Finding a crystal with a given Debye temperature among crystals of space group R-3m that contain nitrogen

The search runs over 9 crystals of space group R-3m that contain nitrogen. The target Debye temperature is 816.87 K, within 10.00 K. One candidate at a time gets a PET-MAD-S 1.6+D3(BJ) calculation in UPET.

Earlier calculations already give the volume per atom for each candidate. The table shows them.

| candidate | volume per atom (Å³) |
|---|---|
| Sc3Al4InN8 | 9.775 |
| Hf3Si3N8 | 10.589 |
| Sc2Al2GaN5 | 9.539 |
| ScAl2InN4 | 9.957 |
| ScInN2 | 11.769 |
| YSc2InN4 | 12.292 |
| MgGeN2 | 9.231 |
| Zr3Si3N8 | 10.789 |
| Sc2Al2InN5 | 10.195 |

Earlier results for crystals of space group R-3m that contain nitrogen show a trend. Those with a larger volume per atom mostly have a lower Debye temperature. We use this to guide the choice.

1. The first candidate is Sc2Al2GaN5. Its Debye temperature comes out at 915.46 K.
2. The value is above the target. Next comes a crystal with a larger volume per atom: ScAl2InN4, at 9.957 Å³. Its result is 812.32 K.

This is close enough. ScAl2InN4 comes out at 812.32 K. In total we needed two runs.